**Search over biaxial strain in the (11-20) plane for a chosen volume per atom of GaN (wurtzite)**

For GaN (wurtzite), the biaxial strain in the (11-20) plane giving a volume per atom of 12.40 Å³, to within 0.03 Å³, was sought through a series of calculations with PET-OMat-S in UPET 0.3.1. Calculations could be carried out only at 0, +1.2, +2.4 and +3.6 %.

The run at 0 % came first and gave 11.75 Å³. It was known that stretching a crystal usually gives it more volume. As the value was too low, +1.2 % was chosen next, and it gave 11.97 Å³. From the last two runs, a linear estimate placed the target at roughly +3.5 %. The nearest setting available was +3.6 %, which gave 12.42 Å³. The result lay within the tolerance around the target of 12.40 Å³, so no further run was made.

The runs described above are listed below in the order in which they were made.

| strain (%) | volume per atom (Å³) |
|---|---|
| 0 | 11.75 |
| 1.2 | 11.97 |
| 3.6 | 12.42 |